A search of point defects in crystals that contain tin by change in volume per atom

The question is which of 11 point defects in crystals that contain tin has a change in volume per atom of −8.4 %, within 0.2 %. I calculated the change in volume per atom for one candidate at a time, with LDA in CP2K 2026.2. From earlier calculations we have the distance to the site's neighbours for each candidate:

| candidate | crystal structure | defect | mean distance to neighbours (Å) |
|---|---|---|---|
| ZrSnS4 | P2/m | As-doped, cell of 24 atoms | 2.80 |
| TiSnSeS3 | P3m1 | Ga-doped, cell of 24 atoms | 2.44 |
| CuSn3O4 | P4mm | 16.7% Al | 1.84 |
| SiGe6Sn5 | P3m1 | 5.56% As | 2.53 |
| Si7GeSn2 | Cm | 14.3% B | 2.14 |
| Si4Ge7Sn | P3m1 | B-doped, cell of 36 atoms | 2.17 |
| MoSnSe4 | P-6m2 | Bi-doped, cell of 24 atoms | 2.81 |
| Sn3SeS5 | P3m1 | 20% Cl | 2.80 |
| Si3Ge3Sn2 | P3m1 | 16.7% Al, −1.5% biaxial strain in the (0001) plane | 2.51 |
| Ge3Sn | P3m1 | 11.1% P | 2.48 |
| Ge7Sn | P3m1 | P-doped, cell of 32 atoms | 2.43 |

Earlier results for point defects in crystals that contain tin show that those with a larger distance to the site's neighbours mostly have a larger change in volume per atom. I used that to choose among the candidates.

I started with Si3Ge3Sn2 with 16.7% Al, which gives 1.3 %. That is too high. So the next candidate has a smaller distance to the site's neighbours: Si7GeSn2 with 14.3% B, at 2.14 Å. It gives −8.3 %. So this is the crystal that meets −8.4 %.